We seek the volume per atom that brings the pressure of B (diamond) to 8.2 GPa, within 0.2 GPa, using r2SCAN calculations in the unnamed plane-wave code. The admissible settings are 7.664, 7.977, 7.998, 8.315, 8.997 and 9.33 Å³, and no others.

First run, at 8.997 Å³: -12.1 GPa. It is known that a smaller volume means a higher pressure. With the value too low, the search moves to 8.315 Å³, which gives 0.2 GPa. A straight line through the last two runs reaches the target at about 7.871 Å³. The nearest available setting is 7.977 Å³, which gives 8.3 GPa. The target is 8.2 GPa, and this result is within the tolerance. Total: three runs.